At which biaxial strain in the (010) plane does the minimum direct gap of HfSnPb2O6 (Pmm2) reach 3.291 eV, within 0.005 eV? This was determined with r2SCAN calculations in VASP 6.6.1. Runs are restricted to -2, -1, 0, +1 and +2 %.

The first run, at -2 %, gives 3.324 eV. Here the opening run sat at a limit of the range and came out too high. The search therefore turns to the remaining side, where -1 % gives 3.309 eV. Joining the last two runs by a straight line gives an estimate of about +0.2 %, and the closest setting that can be used, 0 %, gives 3.289 eV. With this value inside the tolerance, the search is complete.